This search seeks the strain along [0001] under uniaxial stress for which the band gap of Al5GaN6 (P3m1) equals 3.795 eV within 0.020 eV. All runs are LDA calculations in CP2K 2026.2. Only the settings -2.4, -1.2, 0, +1.2 and +2.4 % are available for calculation.

Starting at 0 %, the result is 3.679 eV. This is below the target. Since one run gives no direction, a second is made at −1.2 %. The result is 3.793 eV. This result matches the target of 3.795 eV within the tolerance. The search ends here, after two runs.